Among 14 crystals that contain copper, one with a degree of spin polarisation near the Fermi level of 101 %, within 3 %, is sought. Calculations use PBE in SIESTA 5.4.2, one candidate per run. For each candidate, mean nearest-neighbour distance is already available from earlier calculations:

| candidate | structure | mean nearest-neighbour distance (Å) |
|---|---|---|
| Mn2ZnCu | P4/mmm | 2.597 |
| CuSnF6 | R-3 | 2.033 |
| Co2Cu2Ru | I4/mmm | 2.494 |
| CoCuPt | P3m1 | 2.570 |
| Co5CuSn2 | Pmm2 | 2.540 |
| MnCu2SnS4 | I-42m | 2.354 |
| Co2NiCu | Cmmm | 2.463 |
| Ni2CuPt | P-6m2 | 2.558 |
| Co2NiCu | I4/mmm | 2.458 |
| CoCu3 | P-6m2 | 2.527 |
| CoCu3 | R-3m | 2.530 |
| CoCu3 | Fm-3m | 2.483 |
| CuSnO3 | R-3 | 2.080 |
| Cu2PtRh | I-4m2 | 2.676 |

The choice of candidate follows a trend seen in earlier results for crystals that contain copper. There, a larger mean nearest-neighbour distance mostly comes with a lower degree of spin polarisation near the Fermi level.

First run: MnCu2SnS4, giving 19 %.

The last value is too low. Moving to a smaller mean nearest-neighbour distance, the next candidate is CuSnF6, with 2.033 Å. It gives 100 %.

This is the crystal sought, and the search ends.